# Protocol: the share of Mg replaced by Zn needed for a target density of NaMgAs (P4/nmm)

Using GPAW with LDA, I determine at which share of Mg replaced by Zn the density of NaMgAs (P4/nmm) is 4.571 g/cm³, to within 0.090 g/cm³. My calculations are restricted to the settings 0, 25, 50, 75 and 100 %, so I cannot evaluate any value in between.

Run 1 is at 75 %. It gives 4.310 g/cm³. This is too low. With only one run, I cannot tell which way to go, so I try 100 % next. It gives 4.747 g/cm³. No available setting meets the tolerance. The target of 4.571 g/cm³ lies between the results for 75 % and 100 %, which are neighbouring settings, but neither result is close enough. The closer of the two is 100 %, at 4.747 g/cm³. A straight line between the two results reaches 4.571 g/cm³ at about 90 %.